Tuning BaZr2PbO6 (Pmm2) to a wanted mean nearest-neighbour distance by varying the strain along [001] under uniaxial stress

The question is at which strain along [001] under uniaxial stress the mean nearest-neighbour distance of BaZr2PbO6 (Pmm2) reaches 2.1850 Å, within 0.0002 Å. I answered it with PBEsol calculations in VASP. You can't pick an arbitrary value here. Runs are possible only at -1.6, -0.8, 0, +0.8 and +1.6 %.

At 0 % the result is 2.1835 Å. Too low, but a single run doesn't show the trend. A second run at +1.6 % gives 2.1776 Å. Since the value got further from the target, the next run goes the opposite way, to -0.8 %. It gives 2.1851 Å. The result is within the tolerance around the target, which ends the search after three runs.